**Search over biaxial strain in the (0001) plane for a wanted maximum zone-centre phonon frequency without LO shift of ScInN2 (R-3m)**

Which biaxial strain in the (0001) plane gives ScInN2 (R-3m) a maximum zone-centre phonon frequency without LO shift of 584.4 cm⁻¹ within 2.0 cm⁻¹? Runs with PBE in Quantum ESPRESSO answer this. Calculations can be run at -2, -1, 0, +1 and +2 % and at no other settings.

At 0 % the value is 561.1 cm⁻¹. Too low, direction unknown from one run. Second run at -2 % gives 584.7 cm⁻¹. The search is complete after two runs, as this result lies within tolerance.